The question is what biaxial strain in the (0001) plane brings the maximum zone-centre phonon frequency without LO shift of Sb2Te2Se (R-3m) to 175.73 cm⁻¹, give or take 0.70 cm⁻¹. It is settled by LDA calculations in CP2K. Runs are possible only at -2, -1, 0, +1 and +2 %.

Starting at +2 %, the value comes out at 173.37 cm⁻¹. The first run used the setting at one end of the range, and its value was too low. Only settings on one side remain, so +1 % is next. It gives 177.04 cm⁻¹. No setting meets the tolerance. The target of 175.73 cm⁻¹ lies between the results for +1 % and +2 %, which are neighbouring settings, but neither is close enough. The nearer is +1 %, at 177.04 cm⁻¹. A straight line between the two results reaches 175.73 cm⁻¹ at about +1.4 %.